Among 10 crystals of space group P2/m, I looked for one with a band gap of 7.376 eV (within 0.060 eV), calculating the candidates one after another with LDA in FLEUR MaX-R8.1. The crystal structures were relaxed beforehand with PBEsol.

The mean atomic mass is already known for every candidate and is listed below.

```
candidate   mean atomic mass (u)
ZrTi2NbN4                  41.99
Co5NiCu2                   60.06
NaLaMg4Sb4                 74.62
NaLi2F3                    15.64
NaLaMg4P4                  38.30
GaAlN2                     31.18
Sc2AlGaN4                  30.33
NaLaMg4As4                 55.88
NaLaMg4Bi4                109.50
CoNi2Pd                    70.68
```

Among crystals of space group P2/m, earlier results indicate that a higher mean atomic mass usually goes with a smaller band gap. That trend is used to guide the search. The first candidate is Sc2AlGaN4, and its band gap comes out at 0.864 eV. Being too low, this calls for a candidate with a mean atomic mass that is lower. NaLi2F3, at 15.64 u, gives 7.361 eV. This is the one we were after, which ends the search after two runs.